We want the pressure at which H3C8NOF2 (P2_1/c) has a lattice parameter a of 12.6600 Å, give or take 0.0090 Å. I used r2SCAN+D3(BJ)-ATM in the unnamed plane-wave code to find it. At the moment the only settings I can compute are 0, 2, 4 and 6 GPa.

The first run, at 0 GPa, gives 12.7377 Å.

The current value is too high. The relevant fact here is that pressure usually shortens the lattice parameters. Following it, the next setting is 2 GPa. That run gives 12.6614 Å. That result meets the target within the tolerance. No further runs are needed.